The aim here is to find the pressure at which the density of Pb2SeS (R-3m) reaches 8.470 g/cm³ within 0.030 g/cm³, using PBEsol calculations in ABINIT 10.8.3. Runs are available at 0, 1.5, 3 and 4.5 GPa and at no other settings, which means the setting in question can only be one of these.

The first run, at 0 GPa, gives 8.063 g/cm³. It is known that pressure raises the density. With the current value too low, this pointed the search toward 1.5 GPa, and the run there gave 8.267 g/cm³. A straight line through the last two runs reaches the target at about 3.0 GPa, so the nearest available setting, 3 GPa, is taken next and gives 8.460 g/cm³. This lies within the tolerance, so the search ends here after three runs.